### Finding the pressure that sets the volume per atom of Ti3SiC2 (P6_3/mmc)

This search looks for the pressure at which the volume per atom of Ti3SiC2 (P6_3/mmc) comes to 11.937 Å³, within 0.020 Å³. Each run uses PET-OMat-S in UPET. Only the values 0, 1.5, 3 and 6 GPa can be sampled in the calculations.

We start at 1.5 GPa. The result is 12.018 Å³.

The value is too high at this point. We moved to 6 GPa, since pressure lowers the volume per atom. The new value is 11.750 Å³.

A straight line through the last two runs reaches the target at about 2.9 GPa. The nearest available setting is 3 GPa, which gives 11.925 Å³.

This value is close enough to the target. The search is complete after three runs.